Among 13 crystals of space group R3, we looked for an effective electron mass of 0.284 mₑ, within 0.030 mₑ. The effective electron mass was computed with GLLB-SC in GPAW for one candidate at a time. Structural relaxation had been done with r2SCAN before these calculations. We list below the band gap of each candidate. The values come from earlier calculations.

| candidate | band gap (eV) |
|---|---|
| YSc2InO6 | 6.53 |
| NaLiNb2O6 | 5.72 |
| MgCdGeSnO6 | 3.56 |
| Cd3Se2S | 1.66 |
| YAl3O6 | 8.60 |
| CsKSnH6O6 | 6.87 |
| MgHf2ZnO6 | 7.47 |
| Zn2SiSnO6 | 4.21 |
| ZnCdSi2O6 | 5.24 |
| AlGa3O6 | 5.76 |
| Zr3Ge3N8 | 3.75 |
| Al2GaInO6 | 5.70 |
| Al2Se3 | 2.73 |

For crystals of space group R3, earlier results show that the effective electron mass is mostly larger where the band gap is larger. The search made use of this.

We began with ZnCdSi2O6, which gives 0.374 mₑ.

To lower the result, we chose Zn2SiSnO6, whose band gap is smaller (4.21 eV). This gives 0.295 mₑ.

This is the crystal that was sought.